# Finding the thickness of a film with (110) faces that gives RuSi (CsCl type) a chosen density of states near the Fermi level

At what thickness of a film with (110) faces does the density of states near the Fermi level of RuSi (CsCl type) reach 0.544 states/eV per atom, within 0.010 states/eV per atom? Calculations with PBE in FLEUR answer this. The available settings are 6.2, 8.3, 10.4 and 12.5 Å. No others can be computed.

A first calculation at 8.3 Å gives 0.437 states/eV per atom. The value is too low, and one point gives no direction. A second run at 12.5 Å gives 0.310 states/eV per atom. That step made the result worse. Going the other way, to 6.2 Å, gives 0.543 states/eV per atom. This meets the target, 0.544 states/eV per atom, within the tolerance. The search took three runs.